# A crystal with a set transverse speed of sound among crystals that contain silicon

Goal: among 10 crystals that contain silicon, one with a transverse speed of sound of 2.45 km/s, within 0.10 km/s. Candidates run one by one with PBEsol in VASP 6.6.1.

Each candidate with its known mean atomic mass:

<table>
<tr><th>candidate</th><th>mean atomic mass (u)</th></tr>
<tr><td>HfWSi (Pnma)</td><td>130</td></tr>
<tr><td>NiPt5Si3 (Amm2)</td><td>124</td></tr>
<tr><td>TiNbSi2 (Immm)</td><td>49</td></tr>
<tr><td>Si2GeSnO8 (P-1)</td><td>31</td></tr>
<tr><td>Si3GeSn2N8 (R3m)</td><td>36</td></tr>
<tr><td>Si3As4 (P-43m)</td><td>55</td></tr>
<tr><td>Hf2SiGeO8 (Cmmm)</td><td>49</td></tr>
<tr><td>Mg2SiGeO6 (R3)</td><td>25</td></tr>
<tr><td>MoSi2 (P6_222)</td><td>51</td></tr>
<tr><td>Y2Si2O7 (C2/m)</td><td>31</td></tr>
</table>

The choice is guided by earlier results for crystals that contain silicon: where the mean atomic mass is higher, the transverse speed of sound is mostly lower.

1. The first candidate, TiNbSi2, gives 3.57 km/s.
2. This is too high, so a crystal with a higher mean atomic mass is taken next: Si3As4, whose mean atomic mass is 55 u. It gives 3.10 km/s.
3. The result is too high, so NiPt5Si3 follows, its mean atomic mass higher at 124 u. Result 1.78 km/s.

The search ended without a match after three runs. From the results so far and the search rule, the wanted crystal should have a mean atomic mass between 55 u and 124 u, but no untried candidate falls in that range. The closest result was that of Si3As4, at 3.10 km/s.